Which of 12 films with (110) faces that contain oxygen has a band gap of 2.791 eV, within 0.200 eV? The band gap is calculated with PBEsol in VASP, one candidate at a time. The table lists the mean nearest-neighbour distance of each candidate from earlier calculations.

| candidate | crystal structure | film | mean nearest-neighbour distance (Å) |
|---|---|---|---|
| TiO2(110) | C2/m | 10.7 Å | 1.826 |
| Mg3ZnO4(110) | P4/mmm | 10.6 Å | 2.098 |
| SiCO4(110) | C222_1 | 4.4 Å | 1.434 |
| LaSO(110) | Cmce | 10.7 Å | 2.209 |
| SnSiO4(110) | C222_1 | 5.1 Å | 1.708 |
| Sr2InPO6(110) | Fm-3m | 5.4 Å | 1.799 |
| Li2GeO3(110) | Cmc2_1 | 14.3 Å | 1.792 |
| ZrSiO4(110) | – | 9 Å, O at the surface | 1.721 |
| BaO2(110) | I4/mmm | 13.3 Å | 1.865 |
| ZnCuO2(110) | Pmma | 3.9 Å | 1.927 |
| HfTi2N2O(110) | I4mm | 4.3 Å | 2.097 |
| ZrHfO4(110) | I4_1/a | 3.6 Å | 1.980 |

Earlier results for films with (110) faces that contain oxygen show that those with a larger mean nearest-neighbour distance mostly have lower values of band gap. This guides the choice.

The first candidate is Mg3ZnO4(110), with a band gap of 2.431 eV. Too low. Moving to a smaller mean nearest-neighbour distance, the next candidate is HfTi2N2O(110) (2.097 Å), which yields 0.000 eV. Moving to HfTi2N2O(110) took the result away from the target, so the mean nearest-neighbour distance is only a rough guide. The search goes on. Since the value falls short of the target, a crystal with a smaller mean nearest-neighbour distance is chosen next. This is ZrSiO4(110), at 1.721 Å, which gives 4.286 eV. A linear estimate from the last two results points to a mean nearest-neighbour distance of about 1.852 Å. The nearest remaining candidate is BaO2(110), at 1.865 Å, which gives 2.167 eV. The last two results, joined by a straight line, suggest a mean nearest-neighbour distance of about 1.823 Å. Among the rest, TiO2(110) (1.826 Å) is nearest. It gives 2.758 eV. That meets the target of 2.791 eV, and the search stops after five runs.